**Crystals that contain yttrium: search for a given maximum zone-centre phonon frequency without LO shift**

Goal: find among 15 crystals that contain yttrium a crystal whose maximum zone-centre phonon frequency without LO shift is 883.94 cm⁻¹, within 30.00 cm⁻¹. Each candidate was calculated separately with PBEsol in SIESTA. The candidates and their already known mean atomic masses were as follows.

\begin{tabular}{lrr}
\hline
candidate & structure & mean atomic mass (u) \\
\hline
YGaN2 & P-4m2 & 47 \\
YAu & CsCl type & 143 \\
Y3Sc2N5 & R-3m & 43 \\
Ba2YNbO6 & Fm-3m & 55 \\
YCu5 & P6/mmm & 68 \\
Y2ScInN4 & I4/mmm & 49 \\
Na2YS2F & Cmmm & 36 \\
YNbCd2O6 & Fm-3m & 50 \\
YAlO3 & cubic perovskite & 33 \\
YGa5Co & P4/mmm & 71 \\
YSn3 & Cu3Au type & 111 \\
YH2Cl & P6/mmm & 32 \\
LiYTeSe & P3m1 & 76 \\
Na2YTe2F & Cmmm & 68 \\
Y2PF3 & Cmmm & 44 \\
\hline
\end{tabular}

We used a trend from earlier results for crystals that contain yttrium: those with a higher mean atomic mass mostly have a lower maximum zone-centre phonon frequency without LO shift.

We started with LiYTeSe, which gave 334.56 cm⁻¹. The result fell short of the target, so we went to YH2Cl, whose mean atomic mass of 32 u is lower. It gave 1338.97 cm⁻¹. A straight line through the last two results put the target at a mean atomic mass of about 52 u. The nearest remaining candidate was YNbCd2O6 (50 u), which gave 897.51 cm⁻¹. That matched the target of 883.94 cm⁻¹, and no further crystals were checked.